**Setting the minimum direct gap of Li2SiO3 (Cmc2_1) through the biaxial strain in the (100) plane**

At what biaxial strain in the (100) plane does Li2SiO3 (Cmc2_1) reach a minimum direct gap of 5.838 eV, to within 0.020 eV? I run LDA calculations in SIESTA 5.4.2 to answer that. I can run the calculations at -2.4, -1.6, -0.8 and 0 % and at no other settings.

The first run, at 0 %, gives 5.788 eV.

A value below the target came from the very first run, which used an extreme setting. Only the settings on the opposite side are left, and -1.6 % is tried next, giving 5.942 eV.

From the last two runs, a linear estimate gives about -0.52 %. The nearest available setting is -0.8 %, and there I get 5.866 eV.

Although 5.838 eV falls between the results for the neighbouring settings -0.8 % and 0 %, neither of them comes within the tolerance, so the search ends without a match. Of the two, -0.8 % comes closest with 5.866 eV, and interpolating linearly between them puts the target near -0.51 %.